To find which of 16 crystals that contain hydrogen has a minimum optical phonon frequency of 21.22 cm⁻¹ within 5.00 cm⁻¹, I calculated the candidates one by one using the unnamed code at the r2SCAN+D3(BJ) level.

I list below the volume per atom of the candidates, as known from earlier calculations.

| candidate | volume per atom (Å³) |
|---|---|
| CdH6C2 (P2_1/c) | 10.0 |
| H25C23NO4 (P-1) | 9.2 |
| HgH3CSO3 (C2/c) | 12.3 |
| H3C4O (P2_1/c) | 9.9 |
| SnAs2H22C16Br6F2 (P-1) | 13.6 |
| H3C4S (P2_1/c) | 11.4 |
| MgZnH4O4 (C2/m) | 7.9 |
| H13C14S2N2 (P-1) | 10.1 |
| H5C9SClO (P-1) | 11.0 |
| HC2 (P2_1/c) | 9.4 |
| H11C19 (P2_1/c) | 10.2 |
| TeH3C4 (P2_1/c) | 13.4 |
| H8C13 (P-1) | 8.9 |
| LiHO (P4/nmm) | 8.3 |
| HC5SIO (P2_1/c) | 16.2 |
| H4C5 (P2_1/c) | 9.2 |

Among crystals that contain hydrogen, a larger volume per atom has mostly gone with a lower minimum optical phonon frequency in earlier results. This guided the choice of candidates. I began with MgZnH4O4, which gave 151.14 cm⁻¹. With the result too high, a larger volume per atom was called for, and HgH3CSO3 (12.3 Å³) came next, giving 31.09 cm⁻¹. A straight line through the last two results put the target at a volume per atom of about 12.7 Å³. Of the remaining candidates, TeH3C4 came nearest (13.4 Å³) and gave 29.71 cm⁻¹. To bring the value down, I chose SnAs2H22C16Br6F2, whose volume per atom is larger at 13.6 Å³. Its result was 21.26 cm⁻¹. That places the crystal within the tolerance, and the search among the candidates ended there.